The aim here is to find the biaxial strain in the (110) plane at which LiAlSi (half-Heusler) has a volume per atom of 16.30 Å³, within 0.05 Å³. The calculations use LDA in SIESTA. The available runs cover -2, -1, 0, +1 and +2 %, and nothing in between or beyond.

The search begins at 0 %, with a result of 16.84 Å³.

So far the result is too high. We know that stretching a crystal usually gives it more volume, so the search moves to −2 %. That run gives 16.30 Å³.

That counts as a match for the target, and the search ends here after two runs.